The aim is to find, among 8 crystals of space group Imma that contain oxygen, a crystal with a shear modulus of 57 GPa, accepted within 2 GPa. Each candidate is calculated separately with PBE, using VASP. For each candidate, the formation energy is already known from previous calculations and is listed below.

| candidate | formation energy (eV/atom) |
|---|---|
| TiSnO3 | -2.221 |
| CsAlSO | -1.872 |
| MgZnSiO4 | -2.345 |
| Mg2SnO4 | -2.287 |
| MgZnSnO4 | -1.847 |
| MgZnGeO4 | -1.922 |
| MgGa2O4 | -2.142 |
| Cd2SnO4 | -1.321 |

The choice of candidates is guided by earlier results for crystals of space group Imma that contain oxygen: there, a higher formation energy mostly comes with a lower shear modulus.

The first crystal to be calculated is MgZnSiO4, and the result is 92 GPa.

To bring the value down, the next candidate should have a higher formation energy. The choice is MgZnSnO4, at -1.847 eV/atom, which gives 56 GPa.

This crystal is the one that was looked for, so the search ends here.